Target: a band gap of 1.1 eV ± 0.1 eV, among 12 single layers. Each band gap is calculated individually with r2SCAN+D4 in the unnamed code. Known values of mean nearest-neighbour distance from earlier calculations are collected here for all candidates.

| candidate | mean nearest-neighbour distance (Å) |
|---|---|
| Al4In2TeSe3S2 | 2.4260 |
| Bi4SeS5 | 2.7784 |
| MgCdI4 | 2.9486 |
| Bi5SbSe9 | 2.8653 |
| Bi2Te3 | 3.0972 |
| In6TeSe3S2 | 2.6146 |
| Al6TeSe3S2 | 2.4116 |
| GaN | 1.8349 |
| Ga3InSe4 | 2.4740 |
| GaSe | 2.4443 |
| InS | 2.5250 |
| LuTlAsCl | 2.8158 |

Earlier results for single layers show that those with a larger mean nearest-neighbour distance mostly have a smaller band gap. This guides the choice of the next candidate. Starting with LuTlAsCl, we obtain a band gap of 2.2 eV. Above the target, so the search turns to a larger mean nearest-neighbour distance. Bi2Te3, at 3.0972 Å, yields 1.2 eV. With this result, the sought crystal is found and the search is complete.